Selecting among crystals that contain mercury by elastic constant C33

The question is which of 11 crystals that contain mercury has an elastic constant C33 of 85.70 GPa, within 2.00 GPa. The elastic constant C33 is calculated with Stillinger-Weber in LAMMPS, for one candidate at a time. Below, the volume per atom of each candidate is given. All values stem from earlier calculations.

```
candidate    structure  volume per atom (Å³)
HgCdSe2            R3m                27.914
Cd4HgSe4S          R3m                27.184
HgS             P6_3mc                25.127
ZnHg6Te6Se         R3m                31.899
Cd2Hg6Se3S5       P3m1                26.109
ZnHg3Te4         P-4m2                32.269
Cd3Hg4Se3S4        R3m                26.218
Hg4Se3S          P-4m2                27.351
Zn3Cd2HgS6        P3m1                22.199
Zn2Hg3Te4Se        R3m                30.153
Zn2CdHgTe4         I-4                30.995
```

For crystals that contain mercury, a larger volume per atom mostly goes with a lower elastic constant C33. The search uses this as a guide.

The first candidate is Cd3Hg4Se3S4. Its elastic constant C33 comes out as 103.05 GPa.

This lies above the target. A crystal with a larger volume per atom is tried next: HgCdSe2, at 27.914 Å³. The result is 91.07 GPa.

The result is too high. The next candidate is Zn2Hg3Te4Se, with a larger volume per atom of 30.153 Å³. It gives 77.83 GPa.

No crystal met the target. The search rule and the computed values together suggest a volume per atom of 27.914 Å³ to 30.153 Å³. Every untried candidate lies outside this range. In total, three runs were made. The closest result was 91.07 GPa, obtained for HgCdSe2.